## Finding the biaxial strain in the (0001) plane that gives InAlN2 (R-3m) the wanted band gap

The band gap of InAlN2 (R-3m) should come to 1.99 eV, within 0.02 eV. I searched for the biaxial strain in the (0001) plane that does this, using PBEsol in VASP. Keep in mind that the settings are limited to -1, 0, +1 and +2 %.

I started at 0 %. That gave 1.93 eV. That was below the target, and one run can't show the direction. A second run at −1 % gave 2.00 eV.

This lies within the tolerance of the target. The search took two runs. Between the runs, an interpolation puts exactly 1.99 eV near −0.86 %.